## Finding one of the crystals that contain silver with the wanted maximum zone-centre phonon frequency without LO shift

We have been working through 10 crystals that contain silver to find one with a maximum zone-centre phonon frequency without LO shift of 219.3 cm⁻¹, within 7.0 cm⁻¹, by calculating the maximum zone-centre phonon frequency without LO shift of each candidate in turn with SevenNet-0 in SevenNet.

For each candidate we already had the mean atomic mass, as shown in the following table.

```
candidate     structure  mean atomic mass (u)
Zr5HfAgAu2         Fmm2                   126
AgAuPd2Sn2        P-3m1                   126
Al4NiAgRu2         R-3m                    60
NaAgSn         P6_3/mmc                    83
MgAg2GeSe2S2       Fmm2                    67
AgAuPt2            Pmm2                   174
NiAg          CsCl type                    83
Al4CoAgRu2         R-3m                    60
Ag3IBr2           P-3m1                   102
Ag2AuSn            P3m1                   133
```

Among crystals that contain silver, a higher mean atomic mass has generally gone together with a lower maximum zone-centre phonon frequency without LO shift in earlier results, so the search was steered accordingly.

We began with Al4NiAgRu2 and obtained a maximum zone-centre phonon frequency without LO shift of 284.1 cm⁻¹. The result was too high. We therefore chose a candidate with a higher mean atomic mass, Ag3IBr2 with 102 u, and obtained 111.6 cm⁻¹. As that fell short of the target, MgAg2GeSe2S2 followed, a crystal with a lower mean atomic mass (67 u), and it gave 316.9 cm⁻¹. This is too high, so we turned next to a crystal with a higher mean atomic mass, namely NaAgSn, whose mean atomic mass is 83 u. It gave 217.9 cm⁻¹. This is the crystal that was sought, so the search ended here after four runs.